Finding a target band gap among crystals of three elements

We search 8 crystals of three elements for a band gap of 2.0 eV, within 0.1 eV. The calculations use PBEsol+D3(BJ) in Quantum ESPRESSO 7.5. One candidate is done at a time. A relaxation with LDA preceded these calculations. For each candidate the mean atomic mass is available in advance:

| candidate | structure | mean atomic mass (u) |
|---|---|---|
| SnSiO4 | P-3m1 | 35.13 |
| MgZnO2 | P3m1 | 30.42 |
| MgZnO2 | Cm | 30.42 |
| Zn4CdSe5 | I-4m2 | 76.88 |
| SiSnSe4 | P-3m1 | 77.11 |
| Al3InSb4 | P-4m2 | 85.35 |
| MgZnO2 | R-3m | 30.42 |
| Al3GaSb4 | P-4m2 | 79.71 |

In crystals of three elements, the band gap is mostly smaller where the mean atomic mass is higher. Earlier results show this, and we use it to choose.

The search begins with SiSnSe4, whose band gap is 0.0 eV. The last result is too low. So a crystal with a lower mean atomic mass is next: MgZnO2 (Cm), with 30.42 u. It gives 2.0 eV. The tolerance is met, so this is the crystal we wanted.